## Matching a target density of states near the Fermi level within crystals of space group P-3m1 that contain nitrogen

A crystal is sought among 8 crystals of space group P-3m1 that contain nitrogen whose density of states near the Fermi level lies within 0.006 states/eV per atom of 0.336 states/eV per atom. The candidates are calculated in turn with PBEsol, run in GPAW 26.7.0.

Values of mean nearest-neighbour distance, known from earlier calculations, are as follows for each candidate.

```
candidate,mean nearest-neighbour distance (Å)
Hf2TiC2N,2.2312
NbMoN2,2.1756
VMo3N4,2.1225
TaMoN2,2.1839
Zr2TiN3,2.2050
VMoN2,2.0838
CrMoN2,2.0533
VWN2,2.0949
```

For crystals of space group P-3m1 that contain nitrogen, earlier results suggest that a larger mean nearest-neighbour distance usually comes with a lower density of states near the Fermi level, so the choice follows that trend.

1. The search begins with TaMoN2, and the result is 0.387 states/eV per atom.
2. The result is above the target. The next candidate should have a larger mean nearest-neighbour distance, and Zr2TiN3 (mean nearest-neighbour distance 2.2050 Å) gives 0.339 states/eV per atom.

This matches the target of 0.336 states/eV per atom within the tolerance. The crystal sought has been found.